Zr2VRu3Si3 (Amm2): setting the density by strain along [100] under uniaxial stress

The question is which strain along [100] under uniaxial stress brings the density of Zr2VRu3Si3 (Amm2) to 7.73 g/cm³, within 0.01 g/cm³. Calculations with PBEsol in VASP answer it. The available settings are -4.5, -3, -1.5 and 0 %. No others can be run.

Run one is at −3 %. It gives 7.80 g/cm³. So far the result is too high. Since stretching a crystal usually lowers its density, the next setting is −1.5 %. It gave 7.76 g/cm³. A straight line through the last two runs reaches the target near −0.4 %. The nearest available setting is 0 %. It gives 7.73 g/cm³. This is within the tolerance. The search ends.